The aim of this search is to find the biaxial strain in the (001) plane at which the density of NiPt3Si4 (Pm) reaches 10.990 g/cm³, within 0.030 g/cm³. Each setting is checked by a calculation with PBE in VASP. No runs can be made between the listed settings, which are -2.4, -1.2, 0, +1.2 and +2.4 %.

Starting at 0 %, the workflow obtains 10.754 g/cm³.

The latest result is too low. The next setting is taken from the side indicated by the fact that stretching a crystal usually lowers its density, so the search proceeds to -2.4 %, where the value is 11.002 g/cm³.

The value is close enough to the target, and the workflow ends the search at this point.

If the results are interpolated, exactly 10.990 g/cm³ corresponds to a setting of about -2.28 %.